The goal is a maximum zone-centre phonon frequency without LO shift of 167.13 cm⁻¹, within 10.00 cm⁻¹, and the candidates are 13 crystals of space group Imm2. Calculations with PBE in VASP 6.6.1 are done for one candidate at a time.

Earlier calculations give the volume per atom of each candidate, as listed below.

```json
[
  {"candidate": "AlGa2P3", "volume per atom (Å³)": 20.873},
  {"candidate": "Ga2In3As2P3", "volume per atom (Å³)": 25.291},
  {"candidate": "Ga2SbAs2P", "volume per atom (Å³)": 26.378},
  {"candidate": "Si3GeSn2", "volume per atom (Å³)": 25.920},
  {"candidate": "In2Te3", "volume per atom (Å³)": 38.255},
  {"candidate": "MgCd2Se2S", "volume per atom (Å³)": 27.427},
  {"candidate": "AlIn2SbAs2", "volume per atom (Å³)": 29.681},
  {"candidate": "BaCaZr2O6", "volume per atom (Å³)": 14.287},
  {"candidate": "MgZn4Te4Se", "volume per atom (Å³)": 29.210},
  {"candidate": "GaIn4As3P2", "volume per atom (Å³)": 27.144},
  {"candidate": "Zn3Cd2TeSe4", "volume per atom (Å³)": 27.128},
  {"candidate": "MgZn2O3", "volume per atom (Å³)": 12.308},
  {"candidate": "Al2GaSb2As", "volume per atom (Å³)": 27.915}
]
```

Since earlier results for crystals of space group Imm2 mostly pair a larger volume per atom with a lower maximum zone-centre phonon frequency without LO shift, the volume per atom of each candidate serves as a guide to its maximum zone-centre phonon frequency without LO shift. The first candidate is Zn3Cd2TeSe4, and its maximum zone-centre phonon frequency without LO shift comes out at 209.07 cm⁻¹. Since the value is too high, the next choice is AlIn2SbAs2, with a larger volume per atom of 29.681 Å³. The result is 320.02 cm⁻¹. The result for AlIn2SbAs2 moved away from the target, against the rule of thumb, so the volume per atom does not settle the matter on its own. The search continues. Since the value is too high, the next choice is In2Te3, with a larger volume per atom of 38.255 Å³. The result is 174.12 cm⁻¹. That value is close enough to 167.13 cm⁻¹, so this crystal is the one sought, found after three runs.